Among 9 bromine-doped crystals that contain sulfur, we look for one with a substitution energy of 1.232 eV, within 0.070 eV. The substitution energy is calculated with PET-OMat-S using UPET 0.3.1, for one candidate after another. Earlier calculations already give the distance to the site's neighbours of each candidate, as listed in the table below.

```
candidate   crystal structure                                                               defect  mean distance to neighbours (Å)
Ti2SeS                   Pmm2  Br-doped, +1.2% biaxial strain in the (010) plane, cell of 32 atoms                           2.5912
Li2S                     Immm  Br-doped, +3.6% biaxial strain in the (110) plane, cell of 24 atoms                           2.7403
AlMo4S8                 F-43m                                           Br-doped, cell of 26 atoms                           2.4935
MgCdS2                    R3m                                           Br-doped, cell of 28 atoms                           2.8287
Cd5Te2SeS2                R3m                                           Br-doped, cell of 30 atoms                           2.9690
Cd2HgTe2S                P3m1                                           Br-doped, cell of 24 atoms                           3.0522
Rb2TeS                     P3                                           Br-doped, cell of 36 atoms                           3.3887
Pb4TeSeS2                 R3m                                           Br-doped, cell of 32 atoms                           3.2528
Cd4Se3S                 P-43m                                           Br-doped, cell of 32 atoms                           2.9650
```

Among bromine-doped crystals that contain sulfur, earlier results show a general pattern: where the distance to the site's neighbours is larger, the substitution energy is mostly lower. This helps guide the search.

Our first choice is Br-doped Cd2HgTe2S, and its substitution energy turns out to be −0.402 eV.

As the value falls short of the target, a crystal with a smaller distance to the site's neighbours is chosen next. This is Br-doped Ti2SeS, at 2.5912 Å, and the result is 2.268 eV.

A straight line through the last two results puts the target at a distance to the site's neighbours of about 2.7701 Å. Of the remaining candidates, Br-doped Li2S comes nearest, with 2.7403 Å, and gives 1.435 eV.

A linear estimate from the two most recent results suggests a distance to the site's neighbours of roughly 2.7766 Å. The closest candidate left is Br-doped MgCdS2, at 2.8287 Å, which yields 0.637 eV.

After four runs, it is worth taking stock. The rule behind the search, together with the values computed so far, places the wanted distance to the site's neighbours between 2.7403 Å and 2.8287 Å. None of the candidates left to try has a value in that interval, so the search stops at this point. Of the crystals computed, Br-doped Li2S came closest, at 1.435 eV.